Calculations with PET-OMAD-S in UPET 0.3.1 locate the share of Mo replaced by Nb that brings the Poisson's ratio of Mo (bcc) to 0.360, within 0.006. The runs are restricted to 0, 25, 50, 75 and 100 %.

Initially, at 50 %, the value is 0.371. The value is too high, and one run does not show which way to go, so 100 % is tried next: 0.428.

The last step went the wrong way, so 0 %, on the other side, is next, giving 0.341. A linear estimate places the target at about 22 %. The run at the nearest setting, 25 %, yields 0.343. The target of 0.360 lies between the results for the adjacent settings 25 % and 50 %, neither of which is within the tolerance. The search therefore ends without a match. The nearest result, 0.371, belongs to 50 %, and linear interpolation places the target at about 40 %.